Control of density in ReMo3S8 (Pmm2) by biaxial strain in the (010) plane

This memo describes a search for the biaxial strain in the (010) plane at which ReMo3S8 (Pmm2) has a density of 5.68 g/cm³, with a tolerance of 0.01 g/cm³. The calculations use r2SCAN+D3(BJ) in VASP. Only the following settings can be evaluated: -1.6, -0.8, 0, +0.8 and +1.6 %.

An initial run is made at +0.8 % and gives 5.61 g/cm³. With the result too low, the next setting is chosen on the side indicated by physics: stretching a crystal usually lowers its density. The run at 0 % returns 5.68 g/cm³. The result is close enough to the target, and the search stops after two runs.